### Among crystals of space group P-43m: which crystal has the maximum zone-centre phonon frequency without LO shift we need

Which of 13 crystals of space group P-43m has a maximum zone-centre phonon frequency without LO shift of 313.21 cm⁻¹, within 20.00 cm⁻¹? We calculate the maximum zone-centre phonon frequency without LO shift with PET-OMat-S in UPET, one candidate at a time.

The table below lists the mean nearest-neighbour distance for every candidate, taken from earlier calculations.

| candidate | mean nearest-neighbour distance (Å) |
|---|---|
| Ta4GeC3 | 2.1637 |
| ZnCd3Se4 | 2.5749 |
| ZnCd3Te4 | 2.7630 |
| Si3Sb4 | 2.6512 |
| ZnCd3S4 | 2.4519 |
| Ga4As3P | 2.4414 |
| LiAg3Cl4 | 2.4846 |
| SiC7 | 1.6362 |
| Mn3ZnTe4 | 2.7190 |
| Na2Cd3Se4 | 2.7519 |
| Al4PN3 | 2.0046 |
| Li3NbS4 | 2.3837 |
| Si5Sn3 | 2.4918 |

Among crystals of space group P-43m, a larger mean nearest-neighbour distance mostly goes with a lower maximum zone-centre phonon frequency without LO shift, according to earlier results. That helps us pick the next candidate. We start with Al4PN3. The result is 560.74 cm⁻¹. This is too high, so we go to a crystal with a larger mean nearest-neighbour distance. That is Li3NbS4, with 2.3837 Å. Its result is 469.92 cm⁻¹. The result is too high. We move to a larger mean nearest-neighbour distance and take ZnCd3Se4 (2.5749 Å). It gives 178.39 cm⁻¹. A straight line through the last two results puts the target at a mean nearest-neighbour distance of about 2.4865 Å. Of the crystals left, LiAg3Cl4 comes nearest, at 2.4846 Å. It gives 301.55 cm⁻¹. This is the crystal we were looking for.